Selection by Young's modulus within a set of crystals of space group R3m

This search covers 12 crystals of space group R3m. The target is a Young's modulus of 39.07 GPa, within 5.00 GPa. SevenNet-l3i5 calculations in SevenNet 0.13.0 are run for one candidate at a time. The table below gives the mean nearest-neighbour distance of each candidate, taken from earlier calculations.

```
candidate,mean nearest-neighbour distance (Å)
AlInBiAs,2.63
GaHgSbS,2.50
MgGa3InCdO8,2.05
CoCu2Ag,2.56
Al3InP2N2,2.07
HfSnPb2O6,2.14
Al2TeC,2.13
V2CoNiSi8,2.36
CoNiPt2Si8,2.35
Co2NiPtSi8,2.30
SiC,1.90
AlGa4AsP4,2.39
```

Earlier results indicate a rule for crystals of space group R3m. Those with a larger mean nearest-neighbour distance mostly show a lower Young's modulus. The search relies on this rule.

Candidate one is MgGa3InCdO8. Its calculated Young's modulus is 148.46 GPa. The value is above the target. The next candidate needs a larger mean nearest-neighbour distance. V2CoNiSi8 has 2.36 Å and gives 114.85 GPa. Too high, so we move to a larger mean nearest-neighbour distance. The candidate is CoCu2Ag, at 2.56 Å. The calculation yields 114.38 GPa. The target is lower than this result. A candidate with a larger mean nearest-neighbour distance is therefore chosen. AlInBiAs, at 2.63 Å, gives 39.10 GPa. The tolerance is met by this crystal. The search took four runs in total.